This search looks for the biaxial strain in its plane that brings the mean nearest-neighbour distance of SnSe2 (single layer) to 2.74 Å within 0.01 Å. All runs use PBEsol in GPAW 26.7.0. Runs are possible only at the following settings: 0, +1.5, +3 and +6 %.

Starting at 0 %, the calculation gives 2.71 Å. The value so far is too low. Because stretching a crystal usually moves its atoms apart, the next run uses +3 %, which gives 2.74 Å. With this result inside the tolerance, no further runs are needed.